The target is a mean nearest-neighbour distance of 2.6663 Å for TiCu (WC type), with a tolerance of 0.0020 Å. The setting varied is the pressure. Each run uses r2SCAN in GPAW 26.7.0. Calculations could be carried out at 0, 1.5, 3 and 4.5 GPa and at no other settings.

A first calculation at 0 GPa returns 2.6939 Å. The value obtained so far is too high. Since pressure usually brings the atoms closer together, the search moves to 3 GPa. This run gives 2.6672 Å. The tolerance is met, and the search stops after two runs.